At what pressure does the volume per atom of Cu3Pt (Cu3Au type) reach 12.98 Å³, within 0.03 Å³? We answer this with MACE-MPA-0 calculations in MACE. Runs are limited to 0, 2.5, 5 and 7.5 GPa, and no intermediate settings are available.

Starting at 7.5 GPa, we obtain 12.43 Å³. Physically, pressure lowers the volume per atom. As the value so far is too low, the next run was made with 5 GPa, which yields 12.60 Å³. Drawing a straight line through the two most recent points gives about -0.6 GPa for the target. The closest setting we can use is 0 GPa, and it yields 12.98 Å³. The target value is thus reached within the tolerance, and the search ends at this point.